The search is for one of 9 crystals that contain germanium with a density of 5.8 g/cm³, give or take 0.2 g/cm³. Each candidate is calculated in turn with PBEsol in GPAW.

Here is the known mean atomic mass for each candidate:

```
candidate,structure,mean atomic mass (u)
Zr2SiGe3,Cm,71.40
TiTaGe4,F222,86.56
Si2GeSn3,I-4m2,80.82
Ge3SnSe4,Pm,81.56
Ta2SiGe3,C2,101.31
BaGe5,Imma,83.41
Si10GeSn,Cm,39.35
SiGe5Sn2,Aem2,78.58
Li4InGe,P-6m2,35.87
```

Among crystals that contain germanium, a higher mean atomic mass has mostly gone together with a higher density in earlier results. That helps decide which candidate to try.

The first candidate is BaGe5, with a density of 6.1 g/cm³. The result is above the target, so we turn to a crystal with a lower mean atomic mass, namely Si2GeSn3 (80.82 u), which gives 4.9 g/cm³. That is too low, so the next pick has a higher mean atomic mass: Ge3SnSe4, at 81.56 u. It gives 5.9 g/cm³. This is the crystal we were looking for.